### Tuning the elastic constant C44 of Mo (bcc) by pressure

For Mo (bcc), the aim is an elastic constant C44 of 114.7 GPa within 0.5 GPa, reached by varying the pressure. The runs use PBEsol in VASP. Runs can be carried out at 0, 2.5, 5 and 7.5 GPa, and at no other setting.

The opening run is made at 0 GPa and gives 106.0 GPa. The value from the first run, made at the end of the available range, is too low. The search accordingly moves to the settings that remain on one side, beginning with 5 GPa, which gives 112.1 GPa. By a linear estimate through the last two points, the target lies at about 7.1 GPa. The next run therefore uses 7.5 GPa and gives 115.0 GPa. The target of 114.7 GPa is thereby met within the tolerance, and the search ends after three runs.